Density of Zn8Te3Se3S2 (Pm) versus biaxial strain in the (001) plane: search for a target value

We search for the biaxial strain in the (001) plane that brings the density of Zn8Te3Se3S2 (Pm) to 5.25 g/cm³, within 0.02 g/cm³, using PBE calculations in VASP 6.6.1. Calculations are available only at -4.5, -3, -1.5 and 0 %.

The run at 0 % comes first and gives 5.04 g/cm³.
The result so far is too low. The search continues on the side indicated by the fact that stretching a crystal usually lowers its density, with -3 % giving 5.26 g/cm³.
With the target of 5.25 g/cm³ met within tolerance, no further run is needed. The search took two runs.
Interpolation between the runs places exactly 5.25 g/cm³ at about -2.86 %.